Question: at which pressure does the band gap of Ga2Cu2Se3S (C2) reach 1.65 eV, within 0.01 eV? We answer this with G0W0@HSE06 calculations in VASP 6.6.1. The crystal structures were relaxed beforehand with HSE06. Runs are only possible at 0, 1, 2, 3 and 4 GPa.

The search begins at 0 GPa, with a result of 1.52 eV. The opening run used one end of the settings. Its value is below what we want. Only the settings on one side can help now. With 2 GPa, the result is 1.65 eV. That is close enough to 1.65 eV. We stop after two runs.